## Among films with (111) faces: a crystal with a specified maximum atomic spin moment

One candidate at a time, the maximum atomic spin moment of 14 films with (111) faces is calculated with PBEsol in the unnamed plane-wave code until one comes to 6.9 μB within 0.3 μB. The mean nearest-neighbour distance of each candidate, from earlier calculations, is listed below.

| candidate | crystal structure | film | mean nearest-neighbour distance (Å) |
|---|---|---|---|
| FeNi3(111) | – | 8 Å, Ni at the surface | 2.414 |
| CeB6(111) | Pm-3m | 7.1 Å | 1.798 |
| CoNi6Cu(111) | – | 8 Å, Co at the surface | 2.413 |
| Fe6NiPt(111) | – | 8 Å, Ni at the surface | 2.511 |
| Mn4Ni4N(111) | – | 8 Å, Ni at the surface | 1.987 |
| GdPt3(111) | Cu3Au type | 11.8 Å | 2.843 |
| Fe6AuPt(111) | – | 8 Å, Au at the surface | 2.548 |
| Fe2Ni3Pt3(111) | – | 8 Å, Pt at the surface | 2.454 |
| Ti2Co3Pt3(111) | – | 8 Å, Pt at the surface | 2.463 |
| LaGdPt6(111) | – | 9 Å, La at the surface | 2.827 |
| TiCo3(111) | Cu3Au type | 4.1 Å | 2.398 |
| MoO2(111) | fluorite | 8.5 Å | 2.096 |
| MnBe3(111) | Cu3Au type | 5.6 Å | 2.195 |
| Ti2V7(111) | – | 8 Å, Ti at the surface | 2.482 |

Earlier results for films with (111) faces show that those with a larger mean nearest-neighbour distance mostly have a larger maximum atomic spin moment, which guides the choice.

The search starts with FeNi3(111), which gives 2.9 μB. The result falls short, so a larger mean nearest-neighbour distance is tried: GdPt3(111), at 2.843 Å, gives 6.9 μB. The search ends with this crystal, which meets the target after two runs.